I looked among 14 crystals of four elements for a volume per atom of 21.66 Å³, within 0.80 Å³. The volume per atom was calculated for one candidate after another, with RPBE+D3 in VASP 6.6.1. Below, each candidate is listed with its known mean atomic mass.

```
candidate	mean atomic mass (u)
Bi2TeSeS (Pm)	131
MgZn2CdTe4 (Pm)	97
In3SbAsP (Cm)	95
Cu2ZnSnSe4 (I-4)	78
Si2GeSnO8 (P1)	31
MgZn2CdS4 (Pm)	49
ZnCdSn2O6 (R3)	51
GaInCu2Se4 (I-4)	78
Al2GaInO6 (R3)	33
BiSbTe2Se (R3m)	133
In6Sb3As2P (P31m)	103
ZnCdSiS4 (Imma)	48
AlGaIn2O6 (P-6m2)	42
AlInSbP (R3m)	74
```

For crystals of four elements, earlier results indicate that a higher mean atomic mass mostly goes with a larger volume per atom, and I chose the candidates with this in mind.

1. I started with AlGaIn2O6, which gives 11.65 Å³.
2. That is too low, so I turned next to a crystal with a higher mean atomic mass: GaInCu2Se4, whose mean atomic mass is 78 u. It gives 23.27 Å³.
3. A straight line through the last two results puts the target at a mean atomic mass of about 73 u. Of the remaining candidates, AlInSbP comes nearest, at 74 u. It gives 27.64 Å³.
4. Here the result for AlInSbP went against the rule of thumb, away from the target. Since the mean atomic mass does not settle it, the search continues. Since the result is too high, the next candidate has a lower mean atomic mass. I chose MgZn2CdS4 (49 u), which gives 21.74 Å³.

This crystal meets the target of 21.66 Å³, and I ended the search here.